Which of the crystals that contain sulfur has the wanted band gap

This entry searches 15 crystals that contain sulfur for a band gap of 3.66 eV, within 0.10 eV. Each candidate is calculated in turn with SCAN in VASP 6.6.1. r2SCAN was used for the preceding structure relaxation.

Each candidate is listed below with its mean atomic mass, which is already known.

| candidate | structure | mean atomic mass (u) |
|---|---|---|
| Al2CdS4 | I-4 | 42.09 |
| WS3 | ReO3 type | 70.00 |
| Co4Se5S3 | R3 | 60.56 |
| AlGaCu2Se2S2 | C2 | 55.73 |
| Zn2CdS3 | I-4m2 | 56.56 |
| ZnPbS2 | P-4m2 | 84.17 |
| Ga2HgS4 | I-4 | 66.90 |
| HfMoS4 | Cmmm | 67.11 |
| Mg3SeS2 | Cm | 36.00 |
| Cd2HgS3 | P3m1 | 86.93 |
| ZrSeS | Imma | 67.42 |
| Hg3Pb3Se4S2 | P4mm | 133.61 |
| TiPbSO2 | P4/mmm | 63.83 |
| Li2SO4 | P2_1/c | 15.71 |
| HgPbTeS | Pmm2 | 141.86 |

Among crystals that contain sulfur, those with a higher mean atomic mass mostly have a smaller band gap. The search uses this as a guide.

Starting with Co4Se5S3 gives 0.00 eV.

Below the target. The search turns to Li2SO4, whose mean atomic mass is 15.71 u, a lower value. Its result is 6.81 eV.

By a straight line through the last two results, the target lies at a mean atomic mass of about 36.46 u. Among those not yet calculated, Mg3SeS2 is closest, with 36.00 u. Its result is 3.66 eV.

This crystal is the match. The search took three runs.